For ZnAl3GaCdO8 (R3m), a strain normal to the plane of 0.75 % is wanted, within 0.10 %. The biaxial strain in the (0001) plane that gives it is found from PBEsol calculations in the unnamed plane-wave code. The runs are limited to -1.5, -0.75, +0.75 and +1.5 %.

The starting point is +0.75 %. There, -0.51 % is found. The present value is too low. The side to search is set by a known relation: a crystal that is stretched in a plane usually gets thinner across it. Accordingly -0.75 % is used. It yields 0.52 %. The target is approached but not reached. A run further on, at -1.5 %, gives 1.04 %. No setting meets the tolerance. The target of 0.75 % lies between the results of -1.5 % and -0.75 %, which are neighbours among the available settings. Neither result is close enough. The nearest is obtained with -0.75 %, at 0.52 %. A straight line between the two results reaches the target at about -1.08 %.

For reference, the runs are tabulated below in the sequence in which they were performed.

| strain (%) | normal strain (%) |
|---|---|
| 0.75 | -0.51 |
| -0.75 | 0.52 |
| -1.5 | 1.04 |